I want to find, among 9 crystals of space group Amm2, one with a density of states near the Fermi level of 0.22 states/eV per atom within 0.01 states/eV per atom. Each candidate is calculated separately with TM in VASP. Here is the volume per atom of each candidate as known from earlier calculations.

```
candidate,volume per atom (Å³)
TiTaSi4,14.18
ZrMo3CN3,10.63
TiVB2,9.68
ZrHf3CN3,11.81
ZrTiSi4,15.11
TiNbSi4,14.22
ZrV3CN3,9.69
VCrB2,8.55
VMoB2,9.63
```

In earlier results for crystals of space group Amm2, the density of states near the Fermi level is mostly lower when the volume per atom is larger. This tells me which candidate to try.

My first choice is TiVB2, which gives 0.46 states/eV per atom. Too high. I move to a larger volume per atom and choose ZrTiSi4 (15.11 Å³), which gives 0.23 states/eV per atom. This is the crystal I was looking for, found after two runs.